Of 13 crystals that contain magnesium, the one whose density equals 3.36 g/cm³ to within 0.20 g/cm³ is to be identified. Calculations are done singly, with PBE using GPAW. The mean atomic mass is already known for every candidate and is listed below.

\begin{tabular}{lr}
\hline
candidate & mean atomic mass (u) \\
\hline
MgZr (WC type) & 57.76 \\
MgF2 (Pnma) & 20.77 \\
MgHf (WC type) & 101.40 \\
MgCd5Te3S3 (Pm) & 88.78 \\
MgO (P4\_2/mnm) & 20.15 \\
MgInAg2 (Heusler) & 88.72 \\
Mg6TeS5 (P3m1) & 36.14 \\
MgZn2Te3 (I-4m2) & 89.64 \\
MgTa2SnO8 (Amm2) & 52.74 \\
YMgGe (Cmcm) & 61.95 \\
Rb2CaMgF6 (Fm-3m) & 34.93 \\
MgZn2 (cubic Laves) & 51.69 \\
Mg7Ta (Fm-3m) & 43.89 \\
\hline
\end{tabular}

For crystals that contain magnesium, previous results indicate that the density is mostly higher when the mean atomic mass is higher. This is used to order the candidates.

For MgZn2Te3, the first candidate, the calculation gave 4.80 g/cm³.

Too high. Following the rule of thumb, YMgGe was chosen next for its lower mean atomic mass of 61.95 u, and it gave 4.56 g/cm³.

The value lies above the target. The next calculation was for Mg7Ta, which has a lower mean atomic mass (43.89 u), and the result was 3.46 g/cm³.

This identifies the crystal in question, and no further candidates were examined.